**Finding the share of Zr replaced by Hf at which ZrSiS (P4/nmm) reaches a target density**

To answer at which share of Zr replaced by Hf the density of ZrSiS (P4/nmm) reaches 5.5 g/cm³ within 0.2 g/cm³, runs with PBE in the unnamed code are carried out. Only the settings 0, 25, 50, 75 and 100 % were available for the runs.

At 75 %, the first run yields 7.1 g/cm³. One run does not reveal in which direction a lower value lies, so a second run is made at 100 %. The result is 7.9 g/cm³. According to a linear estimate from the last two runs, the target lies near 25 %. The closest available setting, 25 %, gives 5.6 g/cm³. The search is complete after three runs, since 25 % gives 5.6 g/cm³, which meets the target.